Screening crystals that contain magnesium for a target shear modulus

Among 11 crystals that contain magnesium, which reaches a shear modulus of 108.6 GPa to within 3.0 GPa? LAMMPS 22 Jul 2025 calculations with rigid-ion Morse, one candidate at a time, will tell. Previous calculations provide the volume per atom for each candidate, shown in the table.

| candidate | volume per atom (Å³) |
|---|---|
| Mg5Zn2O7 (C2/m) | 9.4 |
| Mg4Ti2SiGeO12 (R3) | 10.1 |
| MgZn3O4 (P4/mmm) | 9.2 |
| MgZn3Si2Ge2O12 (P1) | 11.8 |
| MgZn2SiO5 (P4/nmm) | 10.5 |
| MgAl2O4 (R3m) | 9.3 |
| Mg4ZrTiO8 (C2/m) | 11.5 |
| MgZn3Sn2O8 (R-3m) | 11.3 |
| Mg2TiSiO6 (Cm) | 11.0 |
| MgO (zinc blende) | 12.1 |
| Mg2Co3O5 (Imm2) | 12.1 |

Earlier results for crystals that contain magnesium show that those with a larger volume per atom mostly have a lower shear modulus. This guides the choice of candidates. First run: Mg2TiSiO6, giving 63.3 GPa. Since that is too low, MgZn3O4, with a smaller volume per atom of 9.2 Å³, is next. Result: 110.0 GPa. It meets the target 108.6 GPa, and the search ends with this crystal.